We look for the share of As replaced by Sb at which Al2Ga3As4P (Cm) has a formation energy of -0.33 eV/atom, within 0.01 eV/atom, using PET-OMat-S in UPET. The set of possible settings is limited to 0, 25, 50, 75 and 100 %.

Starting at 0 %, we get -0.41 eV/atom.

Starting from an extreme setting gave a value that is too low. That leaves settings on one side only, and the next run, with 50 %, gives -0.28 eV/atom.

From the last two runs, a linear estimate places the target at about 31 %. At 25 %, the nearest available setting, we obtain -0.33 eV/atom.

This meets the target of -0.33 eV/atom within the tolerance, so no further runs are needed. In total the search took three runs.